# Searching crystals that contain cadmium for a given minimum direct gap

Which of 11 crystals that contain cadmium has a minimum direct gap of 0.656 eV, within 0.030 eV? This is answered by calculating the minimum direct gap of one candidate at a time, with PBE+D3(BJ) in GPAW. The calculations use structures that had first been relaxed with PBE. Below, the candidates are listed with their mean atomic mass, which did not need to be calculated for the search.

| candidate | mean atomic mass (u) |
|---|---|
| MgZnCdS3 (P3m1) | 49.7 |
| Zn2CdHgTe4 (Cm) | 119.3 |
| Cd2TeSe (R3m) | 107.8 |
| CdSb2 (Pna2_1) | 118.6 |
| ZnCdSeS (P3m1) | 72.2 |
| BaCdSbF (P4/nmm) | 97.6 |
| Cd4SiGeSn2O12 (R-3) | 49.0 |
| ZnCd2Te3 (P6_3mc) | 112.2 |
| CdTe (wurtzite) | 120.0 |
| MgCd2Te3 (P3m1) | 105.3 |
| CdSnO3 (Pnma) | 55.8 |

Within crystals that contain cadmium, previous results show an opposite trend between the two properties: as the mean atomic mass increases, the minimum direct gap mostly decreases. The next candidate is chosen with this in mind.

The search starts with CdSb2, whose minimum direct gap turns out to be 0.556 eV. That is below the target. The next candidate therefore has a lower mean atomic mass: ZnCd2Te3, at 112.2 u, which gives 0.621 eV. A linear estimate from the last two results places the target near a mean atomic mass of 108.8 u. The closest remaining candidate is Cd2TeSe, at 107.8 u. It gives 0.169 eV. With Cd2TeSe, the result went the wrong way. This shows that the mean atomic mass is not the only factor, and the search continues from here. To bring the result up, the search picks a crystal with a lower mean atomic mass: ZnCdSeS (72.2 u). It gives 0.682 eV. This is the crystal that was looked for, found after four runs.